Crystals that contain nitrogen screened by minimum direct gap

We seek, among 12 crystals that contain nitrogen, one whose minimum direct gap is 2.9 eV within 0.1 eV, calculating the minimum direct gap of one candidate at a time with G0W0@PBE in ABINIT 10.8.3. The crystal structures were relaxed beforehand with PBEsol.

Known in advance, the mean atomic mass of every candidate:

| candidate | mean atomic mass (u) |
|---|---|
| ScAlN2 (P3m1) | 25 |
| GaInN2 (P-4m2) | 53 |
| YAl2N3 (P3m1) | 31 |
| GaB2PN2 (P3m1) | 25 |
| ScGaN2 (R-3m) | 36 |
| InAlN2 (P-4m2) | 42 |
| MgGeN2 (P3m1) | 31 |
| GaN (zinc blende) | 42 |
| YScN2 (P3m1) | 40 |
| YScGaN3 (P3m1) | 41 |
| YAlN2 (P3m1) | 36 |
| AlN (zinc blende) | 20 |

Trend for crystals that contain nitrogen from earlier results: higher mean atomic mass, mostly smaller minimum direct gap. The candidates are chosen accordingly.

For GaInN2, the first candidate, the minimum direct gap is 0.8 eV.

The result falls short of the target. Next: YScN2, whose mean atomic mass is lower (40 u). Result: 2.9 eV.

The target is 2.9 eV, and this crystal meets it. Total: two runs.